For LiCuBr2 (P-4m2), the question is which biaxial strain in the (001) plane gives a maximum zone-centre phonon frequency without LO shift of 340.78 cm⁻¹ within 0.60 cm⁻¹. It is answered with PBE+D3(BJ) calculations, run in VASP. Only the settings -1.5, -0.75, 0, +0.75 and +1.5 % are available for runs.

The first run, at +1.5 %, gives 334.38 cm⁻¹. The search began at the edge of the available settings, where the result came out too low. This leaves one direction open, and the run with +0.75 % gives 338.33 cm⁻¹. A linear estimate from the last two results places the target near +0.28 %, so the next run is at 0 %, the closest setting. It gives 341.16 cm⁻¹. With 341.16 cm⁻¹ at 0 %, the target is reached. In total, three runs were made.